The bulk modulus of Cd4Te3Se (Amm2) should come to 48 GPa, within 1 GPa. I search over the share of Te replaced by S, with PBEsol in VASP 6.6.1. I can only run the calculation at 0, 33.3, 66.7 and 100 %.

First run, at 0 %: 44 GPa.

Since the first run sat at an extreme setting and gave too low a value, only one direction is left to search. The next run used 66.7 %. It gave 53 GPa.

A linear estimate gives about 30 %. I take 33.3 %, the nearest setting, and get 47 GPa.

This is close enough to 48 GPa. The search ends after three runs.